This section searches 8 crystals that contain indium for an effective electron mass of 0.989 mₑ, with a tolerance of 0.030 mₑ. The effective electron mass of each candidate is computed in turn with VASP at the HSE06 level. The following table gives the minimum direct gap of every candidate. These values come from earlier calculations.

| candidate | structure | minimum direct gap (eV) |
|---|---|---|
| Ga3InSb4 | P-43m | 0.445 |
| InPF6 | R-3 | 6.062 |
| In3Ru | P4_2/mnm | 1.111 |
| VInO4 | I4_1/a | 3.347 |
| InP | wurtzite | 1.474 |
| Na2InH4IO4 | P4/nmm | 4.416 |
| InCdAsTe | R3m | 0.379 |
| In6AsN5 | P31m | 0.434 |

The choice was guided by earlier results for crystals that contain indium, in which a larger minimum direct gap mostly comes with a larger effective electron mass.

Starting with In3Ru, the calculated effective electron mass is 0.643 mₑ. The result is too low, so a crystal with a larger minimum direct gap is chosen next: VInO4, with 3.347 eV. It gives 1.008 mₑ. The result matches the target of 0.989 mₑ, so this is the crystal sought. The search took two runs.